Finding the biaxial strain in the (001) plane that gives Si5GeN8 (Pm) the wanted volume per atom

Goal: the biaxial strain in the (001) plane that brings the volume per atom of Si5GeN8 (Pm) to 11.19 Å³, within 0.02 Å³. Each run is a calculation with PBE in CP2K. Runs are possible only at the following settings: -1.5, -0.75, 0, +0.75 and +1.5 %.

At 0 % the result is 10.98 Å³. The value so far is too low. Since stretching a crystal usually gives it more volume, the next run moves to +0.75 %, which gives 11.09 Å³. A linear estimate from the last two points puts the target near +1.43 %. I run at +1.5 %, the closest setting, and get 11.19 Å³. With this result inside the tolerance, the search is complete after three runs.